The aim is to find the strain along the line at right angles to a shortest lattice vector under uniaxial stress at which W2SeS3 (single layer) has a band gap of 2.488 eV, within 0.005 eV. Each run is an HSE06 calculation in VASP. The structures were relaxed with a different method, PBEsol, before these calculations. The search is limited to the settings -1, -0.5, 0, +0.5 and +1 %, since runs are possible there and nowhere else.

Starting at +1 %, the calculation gives 2.387 eV. The result of the first run, taken at an end of the available settings, is too low. This leaves the settings on one side only. With +0.5 %, the calculation gives 2.422 eV.

A linear estimate from the last two runs points to about −0.44 %. The closest setting on offer is −0.5 %. It gives 2.478 eV. The value moved toward the target without reaching it. The next run is further along, at −1 %, and gives 2.490 eV. This is within the tolerance. The search is complete.

The table below lists every run described above, in the order in which it was made.

```
strain (%)  band gap (eV)
1                   2.387
0.5                 2.422
−0.5                2.478
−1                  2.490
```